Task for Pt2SnSe4S2 (single layer): tune the share of Se replaced by Te until the lattice parameter a hits 6.43 Å, within 0.01 Å. All runs use LDA in GPAW. We can run the calculations only at 0, 25, 50, 75 and 100 %.

Starting point 0 %. Result: 6.29 Å. At the extreme setting tried first, the value is too low, so only one direction is open. The next run takes 50 % and returns 6.43 Å. This is within the tolerance, so the search stops here.